Calculations with r2SCAN in GPAW are used to identify which of 11 crystals that contain nitrogen reaches an effective electron mass of 0.14 mₑ, within 0.01 mₑ. The candidates are treated one at a time. The following table gives the band gap for every candidate, taken from earlier calculations.

```
candidate          band gap (eV)
ScIn2N3 (Cmc2_1)             1.9
Sc3InN4 (C2/c)               1.5
AlGa3P3N (R3m)               0.4
Hf3Si6Ge3N16 (P1)            3.5
AlIn3N4 (C2/m)               1.1
ZrSiN2O (Cc)                 3.8
LuScIn2N4 (Cm)               1.7
Mg3Si2GeN6 (P31m)            1.5
Al2B3P2N3 (Cm)               1.1
YSc2In2N5 (Cmmm)             1.0
Mg2CdN2 (P-3m1)              0.9
```

Previous results for crystals that contain nitrogen reveal that the band gap and the effective electron mass tend to rise together, those with a larger band gap mostly having a larger effective electron mass. This helps to narrow the search. Beginning with LuScIn2N4, the effective electron mass is found to be 0.18 mₑ. The result exceeds the target, and the search turns to a smaller band gap. The choice is Sc3InN4, at 1.5 eV, which yields 0.44 mₑ. Contrary to expectation, Sc3InN4 lies further from the target. The band gap alone does not decide the outcome, and the search goes on. With the value above the target, YSc2In2N5 is chosen for its smaller band gap of 1.0 eV. Its result is 0.17 mₑ. The target should lie near a band gap of 0.9 eV, by a straight line through the last two results. Mg2CdN2 has 0.9 eV, the nearest value left. The calculation gives 0.13 mₑ. That matches the target of 0.14 mₑ, so this crystal is the one being looked for.